From a set of 15 crystals that contain gallium, a crystal with a band gap of 3.8 eV (tolerance 0.2 eV) is sought. The calculations are carried out with PBE in SIESTA, for one candidate at a time. The crystal structures had been relaxed with PBEsol before these calculations were performed.

Each candidate is listed below with its previously known mean atomic mass.

<table>
<tr><th>candidate</th><th>structure</th><th>mean atomic mass (u)</th></tr>
<tr><td>Ta2AlGa</td><td>Pmmm</td><td>115</td></tr>
<tr><td>Ga4AsN3</td><td>Amm2</td><td>49</td></tr>
<tr><td>Y2Sc4GaInN8</td><td>Pm</td><td>41</td></tr>
<tr><td>GaCo</td><td>CsCl type</td><td>64</td></tr>
<tr><td>ZnGa4CdO8</td><td>F-43m</td><td>42</td></tr>
<tr><td>Al2GaBN4</td><td>Pm</td><td>24</td></tr>
<tr><td>Ga4In4SbAs7</td><td>Amm2</td><td>87</td></tr>
<tr><td>Al3GaP4</td><td>P-43m</td><td>34</td></tr>
<tr><td>LiGaSeS</td><td>Pmn2_1</td><td>47</td></tr>
<tr><td>Sc2AlGa3N6</td><td>P3m1</td><td>34</td></tr>
<tr><td>GaF3</td><td>R-3c</td><td>32</td></tr>
<tr><td>TiGa3O6</td><td>R3</td><td>35</td></tr>
<tr><td>AlGa6SbAs6</td><td>Cm</td><td>73</td></tr>
<tr><td>Sc3GaInN5</td><td>Cm</td><td>39</td></tr>
<tr><td>ScAl2GaN4</td><td>P4mm</td><td>28</td></tr>
</table>

Earlier results for crystals that contain gallium show that those with a higher mean atomic mass mostly have a smaller band gap. This trend guides the choice of the next candidate. Al3GaP4 is taken as the starting candidate, and its band gap is found to be 1.6 eV. This lies below the target. With its lower mean atomic mass of 24 u, Al2GaBN4 is calculated next and gives 3.8 eV. With this result inside the tolerance, the crystal sought has been found after two runs.